For Ba2ZrHfO6 (Fm-3m), we search for the biaxial strain in the (001) plane that gives a mean nearest-neighbour distance of 2.256 Å, within 0.001 Å, using PBEsol as implemented in VASP. We compute this quantity only at -1, -0.5, 0, +0.5 and +1 %.

Starting at 0 %, we obtain a value of 2.253 Å. The value so far is too low. Since stretching a crystal usually moves its atoms apart, the next run uses +0.5 %, which gives 2.256 Å. The result meets the tolerance, and no further runs are needed.